Finding the biaxial strain in the (001) plane that gives FeCoNiPt (Pmmm) its wanted volume per atom

For FeCoNiPt (Pmmm), we search for the biaxial strain in the (001) plane that brings the volume per atom to 12.605 Å³, within 0.020 Å³. Each run uses PBE in VASP 6.6.1. The available runs use -1.6, -0.8, 0, +0.8 and +1.6 %, and nothing lies in between.

At -0.8 %, the first calculation yields 12.346 Å³. So far the value is too low. We know that stretching a crystal usually gives it more volume. This points to 0 % as the next setting, and it yields 12.447 Å³.

The last two runs, joined by a straight line, point to about +1.25 %. At +1.6 %, the nearest available setting, we find 12.648 Å³. Between 0 % and +1.6 % the value crosses the target, so we calculate at +0.8 % next and find 12.549 Å³. The search ends without a setting that fits. The results for the neighbours +0.8 % and +1.6 % enclose the target of 12.605 Å³, but each misses it by more than the tolerance. The best available choice is +1.6 %, which gives 12.648 Å³, while a straight line between the two points reaches 12.605 Å³ at about +1.25 %.